Target for this search: a band gap of 4.89 eV for Si5GeN8 (Pm), within 0.02 eV, set by choosing the strain along [010] under uniaxial stress. The runs are done with LAK in VASP 6.6.1. As input, the calculations used structures previously relaxed with r2SCAN. We can run the calculations at -1, 0, +1 and +2 %, and at no other settings.

The first run, at 0 %, gives 5.02 eV. As the value is above the target and the direction is not yet known, a run at +1 % follows. The result is 4.90 eV. This lies within the tolerance, so the search ends here.